The aim was to find the share of Ni replaced by Pd at which the distance to the site's neighbours of Ni7Pt (C2/m) reached 2.555 Å, within 0.002 Å. Each run was an EAM calculation in LAMMPS. Only 0, 3.57, 7.14 and 14.29 % were available as settings for the runs.

The first run, at 7.14 %, gave 2.561 Å. The value was above the target. With only one run the direction was unknown, so a second run followed at 0 %, giving 2.504 Å. The target lay between the results at 0 % and 7.14 %, so the next run was at 3.57 %, between them. It gave 2.556 Å. This met the target within the tolerance. In all, three runs were made. Interpolating between the runs put exactly 2.555 Å at about 3.50 %.